Biaxial strain in the (001) plane and the band gap of Sc2Si2O7 (C2/m)

At which biaxial strain in the (001) plane does the band gap of Sc2Si2O7 (C2/m) reach 4.05 eV, within 0.01 eV? Calculations with LDA in CP2K 2026.2 answer this. These calculations start from structures relaxed beforehand with PBE. Only the settings 0, +1, +2 and +3 % are available for runs.

At 0 %, the first run yields 4.18 eV. The search started from an extreme setting. That run gave a value that was too high. All remaining settings therefore lie on one side. The next choice was +1 %, which gave 4.15 eV. The value moved the right way but has not reached the target. We continue to +2 %. It yields 4.06 eV. This is within the tolerance, and the search ends.